At which strain along [111] under uniaxial stress does the volume per atom of Li2AuSb (F-43m) reach 17.803 Å³, within 0.010 Å³? This is answered here by calculations with r2SCAN in GPAW 26.7.0. The data set covers the settings 0, +0.8, +1.6 and +2.4 % and no others.

The search starts at 0 %, and the value there is 17.720 Å³. Because stretching a crystal usually gives it more volume, a result that is too low tells us which side to search on. The next run uses +1.6 % and gives 17.896 Å³. From the last two runs, a linear estimate places the target at roughly +0.75 %. The next run is at +0.8 %, the closest available setting, and yields 17.808 Å³. That result is close enough to the target of 17.803 Å³, and no further runs are needed.